At which biaxial strain in the (10-10) plane does the mean nearest-neighbour distance of Si (P6_3/mmc) reach 2.3661 Å, within 0.0008 Å? I ran SCC-DFTB calculations in DFTB+ 25.1 to find out. For this check, the available settings are -1, -0.5, 0, +0.5 and +1 %, so the answer has to come from one of those.

At +1 % the result is 2.3677 Å. The value so far is too high. Since stretching a crystal usually moves its atoms apart, the next run goes to 0 %, which gives 2.3635 Å. A linear estimate gives about +0.62 %. The closest available setting is +0.5 %, with 2.3656 Å. Good enough. The search ends here, after three runs in total.